At which strain along [100] under uniaxial stress does the density of Ta2NbC3 (Immm) come to 12.17 g/cm³, within 0.01 g/cm³? MACE-MPA-0 calculations in MACE 0.3.16 were used to find out. The available runs covered -3.6, -2.4, -1.2 and 0 %, and nothing in between or beyond.

The first run, at 0 %, gave 12.05 g/cm³. The last result was too low. The next setting, -1.2 %, was chosen on the side indicated by the fact that stretching a crystal usually lowers its density. It gave 12.11 g/cm³. A linear estimate from the last two results put the target at about -2.4 %. The run was made at -2.4 %, the closest setting, and gave 12.17 g/cm³. This was within the tolerance, and the search ended after three runs.